At which volume per atom does the band gap of GaN (zinc blende) come to 1.79 eV, within 0.03 eV? I answered this with BLYP+D4 calculations in VASP 6.6.1. Runs can be done at 11.215, 11.444, 11.902 and 12.131 Å³ and at no other setting.

At 12.131 Å³, the first run gave 1.43 eV. My first run used a setting at one end of the available range, and its value was already too low. That left only the settings on one side, so I ran 11.444 Å³ next, which gave 1.81 eV. Since this lies within the tolerance, no further runs were needed. The search took two runs in total.